## Solution: choosing the pressure that gives NbSiC2 (P6_3mc) its wanted volume per atom

Question: which pressure gives NbSiC2 (P6_3mc) a volume per atom of 11.571 Å³, within 0.050 Å³? It is answered by runs with optB88-vdW in SIESTA 5.4.2. Runs can be done only at 0, 5, 10 and 20 GPa.

To begin, 0 GPa is tried, giving 12.638 Å³. Known from physics: pressure lowers the volume per atom. With the current value too high, the search moves to 10 GPa and obtains 12.040 Å³.

From the last two runs, a linear estimate gives about 17.8 GPa. Of the settings available, 20 GPa is nearest: 11.558 Å³. Since this lies within the tolerance of the target value, no further runs are needed.